# Volume per atom of AlGa5P6 (C222) as a function of biaxial strain in the (001) plane

The question is at which biaxial strain in the (001) plane the volume per atom of AlGa5P6 (C222) reaches 20.4 Å³, within 0.1 Å³. We answer it with PBEsol calculations in Quantum ESPRESSO 7.5. Keep in mind that the calculations are available at -2.4, -1.2, 0, +1.2 and +2.4 % and at no other settings.

Starting at 0 %, we obtain 20.1 Å³.

At this point the result is too low. It is known that stretching a crystal usually gives it more volume. Following that, the next run uses +1.2 %, and the value there is 20.4 Å³. That meets the target within the tolerance, which ends the search after two runs.